From 9 point defects in crystals that contain gallium, a crystal is to be identified whose maximum gap near the Fermi level is 1.09 eV, within 0.06 eV. The maximum gap near the Fermi level is obtained one candidate at a time from PBE calculations in Quantum ESPRESSO.

The values of change in volume per atom from earlier calculations are collected in the following table.

| candidate | crystal structure | defect | change in volume (%) |
|---|---|---|---|
| LaGaO3 | R-3c | 16.7% F | 11.4 |
| AlGa4InN6 | P3m1 | C-doped, cell of 48 atoms | 0.5 |
| GaN | wurtzite | S-doped, cell of 36 atoms | 4.5 |
| ScAlGa2O6 | R3 | Hf-doped, cell of 40 atoms | 2.2 |
| GaAlN2 | Pm | 6.25% C | 0.7 |
| AlGa5N6 | R3 | Zn-doped, cell of 24 atoms | 0.4 |
| AlGaIn2N4 | P3m1 | Si-doped, cell of 32 atoms | −0.2 |
| Al2GaN3 | P6_3mc | Ge-doped, cell of 48 atoms | 1.3 |
| GaP | zinc blende | S-doped, cell of 32 atoms | 1.1 |

Earlier results for point defects in crystals that contain gallium show that those with a larger change in volume per atom mostly have a larger maximum gap near the Fermi level. This guides the choice of candidates.

1. The first candidate is Ge-doped Al2GaN3, whose maximum gap near the Fermi level comes out as 2.56 eV.
2. As the value exceeds the target, the next candidate should have a smaller change in volume per atom. This is Si-doped AlGaIn2N4, at −0.2 %, which gives 0.23 eV.
3. The last two results, joined by a straight line, point to a change in volume per atom of about 0.4 %. The nearest candidate left is Zn-doped AlGa5N6 (0.4 %), which gives 1.99 eV.

The search therefore ends without a match. On the evidence of the results so far and the rule that guided the search, the wanted crystal should have a change in volume per atom between −0.2 % and 0.4 %, yet none of the untried candidates falls within that interval. The closest value obtained was that of Si-doped AlGaIn2N4, at 0.23 eV.